This entry records the search for a crystal, among 9 crystals that contain bismuth, with a transverse speed of sound of 2.040 km/s, within 0.050 km/s. The transverse speed of sound is calculated with PBEsol in VASP, one candidate at a time.

Previous calculations give the following values of the volume per atom for the candidates.

```
candidate              volume per atom (Å³)
In2BiAs (P-4m2)                        32.8
In4BiP3 (I-42m)                        28.1
Rb2BiAsO6 (Fm-3m)                      13.6
LaBi (rock salt)                       35.2
Al2GaBi2P (Imm2)                       27.5
LiBiO3 (R-3c)                          12.0
CaAuBi (half-Heusler)                  26.8
Ga4BiSb3 (Pmm2)                        29.3
Li2LuBiS4 (C2/m)                       19.8
```

Previous results for crystals that contain bismuth suggest that the transverse speed of sound is mostly lower when the volume per atom is larger, and the candidates are chosen accordingly.

The initial calculation, for Li2LuBiS4, returns 2.341 km/s. With the value too high, Al2GaBi2P is chosen next for its larger volume per atom of 27.5 Å³. The calculation returns 2.189 km/s. A linear estimate from the two most recent results places the target near a volume per atom of 35.0 Å³. The closest remaining candidate is LaBi (35.2 Å³), which yields 1.857 km/s. Linear estimation from the two latest results points to a volume per atom near 31.0 Å³. The remaining candidate closest to this is Ga4BiSb3 (29.3 Å³), for which the result is 2.065 km/s. This lies within the tolerance around the target of 2.040 km/s, so this crystal is the one sought. The search required four runs.